Screening crystals that contain aluminium by maximum zone-centre phonon frequency without LO shift

Which of 13 crystals that contain aluminium has a maximum zone-centre phonon frequency without LO shift of 557 cm⁻¹, within 9 cm⁻¹? I calculate the maximum zone-centre phonon frequency without LO shift with WC in GPAW, one candidate at a time. The volume per atom of each candidate is known from earlier calculations and is listed below.

```
candidate  structure  volume per atom (Å³)
Ga3AlAs4       P-43m                 22.99
LiAl2Ni      Heusler                 12.54
AlGaPN           R3m                 15.34
Al3Sn          Pm-3n                 19.72
Al3AsP2         P3m1                 21.27
BaAlGe         P-6m2                 27.72
Al2SbAs        P-4m2                 25.90
AlGaBiSb        P3m1                 30.23
AlB2AsP2       I-4m2                 15.00
Al3Sb2As       I-4m2                 26.95
LiAl2Pd      Heusler                 13.97
LiAl2Cu      Heusler                 13.58
LaAlGa         P-6m2                 23.98
```

My choice was guided by earlier results for crystals that contain aluminium. In these, a larger volume per atom mostly comes with a lower maximum zone-centre phonon frequency without LO shift. Starting with Al2SbAs, I obtain a maximum zone-centre phonon frequency without LO shift of 356 cm⁻¹. Since the value is below the target, I choose AlGaPN, whose volume per atom is smaller at 15.34 Å³. Its result is 555 cm⁻¹. With this result, the search is complete. This is the crystal I was after.